Candidates from a set of 15 crystals of space group Pmm2 are calculated one at a time with MACE-MPA-0 in MACE 0.3.16, until one shows a formation energy of −2.919 eV/atom within 0.100 eV/atom. The table below lists the mean nearest-neighbour distance of each candidate from earlier calculations.

| candidate | mean nearest-neighbour distance (Å) |
|---|---|
| Cu5AgSn2 | 2.671 |
| AlSb3As2P2 | 2.583 |
| Mo2AsP | 2.458 |
| TiTaAl4Co6 | 2.514 |
| NiIrSi2 | 2.367 |
| Co2PdRuSi8 | 2.338 |
| GaIn3SbAs3 | 2.630 |
| Mg2HfTiO6 | 1.932 |
| MnNi6Pt | 2.528 |
| ZrTiTaV | 2.760 |
| Hf2TiTaSi4 | 2.649 |
| Li2TaNbO6 | 1.945 |
| CaZnCu4O6 | 1.960 |
| Zr2HfNbO8 | 2.067 |
| FeNi2Rh | 2.537 |

Earlier results for crystals of space group Pmm2 show that those with a larger mean nearest-neighbour distance mostly have a higher formation energy, and this trend guides the choice among the candidates. The search begins with FeNi2Rh, which yields −0.063 eV/atom. Since the result is too high, the next candidate has a smaller mean nearest-neighbour distance. For Mg2HfTiO6 (1.932 Å), we obtain −2.962 eV/atom. This crystal meets the requirement, and no further candidates need checking.